## Picking a crystal by effective hole mass among crystals that contain germanium

Here's a search through 13 crystals that contain germanium for an effective hole mass of 0.254 mₑ (tolerance 0.040 mₑ). Each effective hole mass is a GLLB-SC calculation in GPAW, done one candidate at a time. The crystal structures were relaxed beforehand with a different method, rev-vdW-DF2. For each candidate, the band gap is already available from earlier calculations:

| candidate | structure | band gap (eV) |
|---|---|---|
| Ge2BiSb3Se8 | Cm | 0.490 |
| CdGe2I6 | P-3m1 | 2.820 |
| MgGeO2 | C2/m | 3.972 |
| Ge3PbSe2S2 | Imm2 | 0.713 |
| Ge2Pb2TeSe3 | Pm | 0.721 |
| Ge3PbTe3S | Pm | 0.814 |
| CdGeO2 | Pnma | 2.909 |
| Ge7SnSe6S2 | Pm | 1.189 |
| Ge2TeSe | Pmc2_1 | 0.788 |
| Ge4Se3S | R3m | 0.429 |
| GeBi2Sb2Te7 | P3m1 | 0.557 |
| GeSnBi4Se8 | C2/m | 0.705 |
| Ge2SbAsSe5 | P3m1 | 0.418 |

The earlier results for crystals that contain germanium point to a trend: a larger band gap mostly goes along with a larger effective hole mass. That's what guides the choice here.

The first candidate is GeBi2Sb2Te7, and its effective hole mass comes out at 0.075 mₑ. Too low. Moving to a larger band gap, the next candidate is Ge3PbTe3S (0.814 eV), which gives 0.789 mₑ. Going by a straight line through the last two results, the target sits at roughly 0.621 eV in band gap. Next is GeSnBi4Se8 (0.705 eV), the closest match left, at 0.206 mₑ. That's below the target. Next is Ge2TeSe, whose band gap is larger at 0.788 eV, and it gives 0.310 mₑ. That's above the target. Next is Ge3PbSe2S2, whose band gap is smaller at 0.713 eV, and it gives 0.133 mₑ. The value falls short, so the search moves to a larger band gap. Ge2Pb2TeSe3, with 0.721 eV, comes out at 0.257 mₑ. This one meets the target of 0.254 mₑ, so the search ends here after six runs.